### Selection of a crystal with a given density from crystals that contain selenium

A density of 2.403 g/cm³, to within 0.200 g/cm³, is sought among 13 crystals that contain selenium. One candidate at a time is calculated with MACE-MPA-0 in MACE 0.3.16. The candidates are listed below together with their known mean atomic mass.

| candidate | mean atomic mass (u) |
|---|---|
| Mg8TeSeS6 (Pm) | 37 |
| TeSe3 (P4/mmm) | 91 |
| In2CdSe4 (I-4) | 94 |
| Zn3TeSeS (P3m1) | 72 |
| InSe (Pnma) | 97 |
| Mg6SeS5 (P3m1) | 32 |
| CdAu2SiSe4 (I-4) | 106 |
| GaTlTeSe (Fmmm) | 120 |
| GaCuSeO (P3m1) | 57 |
| GaInCu2Se4 (Ama2) | 78 |
| ZnBeSe2 (R3m) | 58 |
| LiTiSe2 (P-3m1) | 53 |
| FeAsSe (P2_1/c) | 70 |

Earlier results for crystals that contain selenium show that a higher mean atomic mass mostly goes with a higher density. This is used to guide the choice of candidates.

1. A first calculation is made for ZnBeSe2, giving 4.671 g/cm³.
2. Since the result is too high, a lower mean atomic mass is required. The candidate Mg8TeSeS6 (37 u) gives 2.459 g/cm³.

This is the crystal that was sought, and the search ends after two runs.